## Data on LaAlO3 (R-3c): band gap versus biaxial strain in the (11-20) plane

This section follows a search for the biaxial strain in the (11-20) plane that brings the band gap of LaAlO3 (R-3c) to 3.25 eV, with a tolerance of 0.03 eV, based on LDA runs in VASP 6.6.1. Runs are available at 0, +1, +2 and +3 % and at no other settings, which means the setting in question can only be one of these.

The first run, at 0 %, gives 3.90 eV.

With the first run placed at an extreme setting and its result too high, the remaining choices all lay on one side of it. The search therefore continued with +2 %, and the result there was 3.37 eV.

The result moved toward the target without reaching it, so the search goes on to +3 %, where the value is 3.27 eV.

This satisfies the tolerance, and the search is complete.